Here the task is to find the pressure that brings the maximum zone-centre phonon frequency without LO shift of ScAlN2 (P3m1) to 762.1 cm⁻¹, with a tolerance of 5.0 cm⁻¹. The runs are done with PBEsol in VASP. The runs I have available cover 0, 5, 10, 15 and 20 GPa and nothing in between.

At 0 GPa I obtain 662.1 cm⁻¹.

Since the first run sat at the edge of the range and fell short, I can only move in one direction. I take 5 GPa and obtain 675.2 cm⁻¹.

That moved in the right direction, though not far enough. The next run is at 10 GPa, further on, and gives 717.4 cm⁻¹.

The linear estimate from the last two runs is about 15.3 GPa. The nearest setting I can use is 15 GPa, and there I obtain 740.0 cm⁻¹.

Drawing a straight line through the last two results, I expect the target near 19.9 GPa. I take the closest available setting, 20 GPa, and get 761.2 cm⁻¹.

This is near enough to 762.1 cm⁻¹, and the search is finished.